Runs with PET-OMat-S+D3(BJ) in UPET are used to find the biaxial strain in the (0001) plane that brings the volume per atom of HfTiS4 (P-3m1) to 20.155 Å³, within 0.060 Å³. The choice is limited to -2, -1, 0, +1 and +2 %, since runs are possible only there.

The first result, at 0 %, is 19.953 Å³. The value so far is too low. Since stretching a crystal usually gives it more volume, the next setting is +1 %, which gives 20.265 Å³. The neighbouring settings 0 % and +1 % bracket the target of 20.155 Å³, but neither result lies within the tolerance. The closest is +1 %, with 20.265 Å³. A straight line between the two results reaches the target at about +0.6 %.